The task is to find the share of Al replaced by Ga at which Sc2Al2InN5 (R-3m) has a lattice parameter a of 5.4755 Å, to within 0.0050 Å. The lattice parameter a is calculated with SevenNet-l3i5 in SevenNet. Keep in mind that the crystal can be computed at 0, 25, 50, 75 and 100 % only.

The first run, at 25 %, gives 5.4022 Å.

This is too low, and a single run does not show which way to go, so a second run is made at 0 %. It gives 5.3685 Å.

The linear estimate from the last two runs is about 79 %. The closest setting we can use is 75 %, and there the result is 5.4660 Å.

We are moving the right way but have not arrived yet, so we continue to 100 %. The result is 5.4928 Å.

The closest result is the one for 75 %, at 5.4660 Å, but it is still outside the tolerance. The target of 5.4755 Å lies between the results for the neighbouring settings 75 % and 100 %, and a straight line between those two results reaches it at about 84 %.